The search concerned 10 arsenic-doped crystals. A change in volume per atom of 4.410 %, with a tolerance of 0.100 %, was to be found, and the candidates were calculated one at a time at the PET-OMat-S level with UPET 0.3.1.

From earlier calculations, the following values of distance to the site's neighbours are available for the candidates.

```
candidate,crystal structure,defect,mean distance to neighbours (Å)
Si6GeC5,Cm,"As-doped, cell of 36 atoms",1.982
SiGe2,Cmcm,"As-doped, cell of 24 atoms",2.513
CdHgTeS,P-4m2,"As-doped, cell of 32 atoms",2.613
NiSi3P4,I-42m,"As-doped, cell of 32 atoms",2.412
Ag4SeS,Amm2,"As-doped, cell of 24 atoms",2.579
Ca2TeSe,P4/mmm,"As-doped, cell of 32 atoms",3.049
CdCu2SnTe2Se2,Fmm2,"As-doped, cell of 32 atoms",2.495
MoN,P6_3mc,"As-doped, cell of 48 atoms",2.264
MoSiC2,P3m1,"As-doped, cell of 32 atoms",2.452
ZnCr2S4,spinel,"As-doped, cell of 28 atoms",2.443
```

Earlier results for arsenic-doped crystals show that those with a larger distance to the site's neighbours mostly have a smaller change in volume per atom. This is used to guide the choice of candidates.

The search was started with As-doped ZnCr2S4. Its change in volume per atom was found to be 0.665 %. Since the last result was too low, a candidate with a smaller distance to the site's neighbours was taken. For As-doped Si6GeC5 (1.982 Å), 4.379 % was obtained. This crystal meets the tolerance and is recorded as the result of the search, which required two runs.